Screening zinc-doped crystals by maximum gap near the Fermi level: a guide for beginners

The task is to pick out, from 8 zinc-doped crystals, one that has a maximum gap near the Fermi level of 0.77 eV within 0.03 eV. We calculate the maximum gap near the Fermi level for a single candidate at a time with PBE+D3(BJ), run in the unnamed code. The distance to the site's neighbours of each candidate is already known from earlier calculations, and the table below lists it.

| candidate | crystal structure | defect | mean distance to neighbours (Å) |
|---|---|---|---|
| Bi2SeO5 | Aem2 | Zn-doped, cell of 32 atoms | 1.9264 |
| GaInSe2 | Pm | Zn-doped, cell of 32 atoms | 2.5020 |
| CuHClF | R3m | Zn-doped, −1% biaxial strain in the (0001) plane, cell of 32 atoms | 2.5717 |
| Al8Se5S3 | P3m1 | Zn-doped, cell of 48 atoms | 2.4471 |
| GaS | R-3m | Zn-doped, +2.4% biaxial strain in the (0001) plane, cell of 28 atoms | 2.3845 |
| InSe | P6_3/mmc | Zn-doped, cell of 32 atoms | 2.5222 |
| Ga3InSe4 | P3m1 | Zn-doped, cell of 32 atoms | 2.4477 |
| Ga3InS4 | P3m1 | Zn-doped, cell of 32 atoms | 2.3559 |

We can let earlier results guide the search. Among zinc-doped crystals, those with a larger distance to the site's neighbours have mostly shown a smaller maximum gap near the Fermi level. To get started, we calculate Zn-doped Ga3InSe4 and obtain 0.36 eV. Since the result is too low, the next candidate should have a smaller distance to the site's neighbours. Zn-doped GaS, at 2.3845 Å, gives 0.75 eV. Since this result falls within the tolerance, we have found the crystal that matches 0.77 eV, after two runs.